Which of the crystals of space group C2/m reaches a wanted volume per atom

Here I try to find, out of 10 crystals of space group C2/m, one whose volume per atom is 12.124 Å³ within 0.400 Å³. Each candidate is calculated separately with PBEsol in GPAW. I already have the mean atomic mass for every candidate, as listed here.

\begin{tabular}{lr}
\hline
candidate & mean atomic mass (u) \\
\hline
HfTiSn2S8 & 60 \\
MgHfTiO5 & 41 \\
Hf4CuAg & 148 \\
Al3Ni & 35 \\
Ge4SnSe4S & 76 \\
Cu6Ag & 70 \\
Cs2PbSe3 & 118 \\
BaFe2P2Br2 & 67 \\
Si3Ge & 39 \\
Si6GeSnO16 & 26 \\
\hline
\end{tabular}

For crystals of space group C2/m, a higher mean atomic mass has mostly gone with a larger volume per atom in earlier results, and this guided my choice.

I start with Si6GeSnO16, whose volume per atom comes out at 8.617 Å³.

Too low, so next comes MgHfTiO5 with a higher mean atomic mass of 41 u, giving 12.309 Å³.

With this result, the search is complete. This is the crystal I was after.